## Finding a crystal with a wanted band gap among crystals of space group Imm2

Using VASP with LAK, the band gap is calculated for one candidate at a time, to find which of 13 crystals of space group Imm2 has a value of 0.7 eV, within 0.1 eV. For the relaxation of the crystal structures, PBE was used, a different method from the one behind these values.

For every candidate, the mean atomic mass is already available, as shown below.

| candidate | mean atomic mass (u) |
|---|---|
| Sc2GeTe2Se2 | 82.24 |
| ScTa2GaO8 | 50.38 |
| FePdPt | 119.12 |
| Al3PN2 | 23.32 |
| ScAl2InO6 | 30.97 |
| Cd3TeSeS | 95.98 |
| Ge3SnSe2S2 | 69.83 |
| ZrAl2PbO6 | 44.84 |
| GeBi2Te2S2 | 115.70 |
| ZrTi2GeO8 | 32.30 |
| In2Te3 | 122.49 |
| Rh3Ru | 102.45 |
| Ga2BAs3 | 62.50 |

For crystals of space group Imm2, previous calculations suggest that a higher mean atomic mass usually goes together with a smaller value of the band gap. The search made use of this trend.

1. For the first candidate, FePdPt, the calculated band gap is 0.0 eV.
2. The result lies below the target, so Rh3Ru is tried next, as its mean atomic mass is lower (102.45 u). It gives 0.0 eV.
3. This is too low, so the next candidate has a lower mean atomic mass: Sc2GeTe2Se2, with 82.24 u. It gives 0.4 eV.
4. A straight line through the two latest results points to a mean atomic mass near 67.08 u. The remaining candidate closest to this is Ge3SnSe2S2 (69.83 u). The calculation yields 0.7 eV.

With this value inside the tolerance, this crystal is the one that was looked for.